Which of 12 crystals of three elements has an effective hole mass of 2.4 mₑ, within 0.1 mₑ? The effective hole mass is calculated with PBEsol in ABINIT, one candidate at a time. The table below collects the band gap for every candidate, as found in earlier calculations.

```
candidate  structure  band gap (eV)
HfSiC2            Cm           0.78
HfZnO3           R32           3.28
SiGeO4      P2_12_12           3.40
Ga2HgS4          I-4           1.60
Si2SnC3        I-4m2           1.04
NaAlO2      P4_12_12           3.66
InB3N4         P-43m           3.37
Si4SnC5         Imm2           0.81
Al2AsP           R3m           1.26
Mg5Te4Se         I-4           2.29
NaCu3O2         R-3m           1.26
Ga5As4P          R3m           0.61
```

In previous results for crystals of three elements, the effective hole mass is mostly larger when the band gap is larger. That trend guides which candidate to try.

First calculated: Si2SnC3, giving 0.4 mₑ. The value falls short, so the next choice is SiGeO4, with a larger band gap of 3.40 eV. It comes out at 1.0 mₑ. The result is too low. We move to a crystal with a larger band gap, NaAlO2 (3.66 eV), which gives 2.4 mₑ. This crystal is the one that was looked for, so the search stops here.